We wanted to find the strain along [010] under uniaxial stress at which the uniaxial stress of BaSrHfSnO6 (Pmmm) came to 2.0 GPa, within 0.4 GPa, and answered this with r2SCAN calculations in VASP. Only -1.6, -0.8, +0.8 and +1.6 % were open to calculation, so the answer had to be chosen from among these values.

Starting at −0.8 %, we found −2.1 GPa.

At this stage the value was too low. It is known that more stretching needs more tensile stress. The search therefore continued with +1.6 %, and the result was 4.0 GPa.

Treating the last two results as lying on a straight line gave an estimate of about +0.81 %, so the next run was made at +0.8 %, yielding 2.1 GPa.

This fell within the tolerance, so the search was complete after three runs.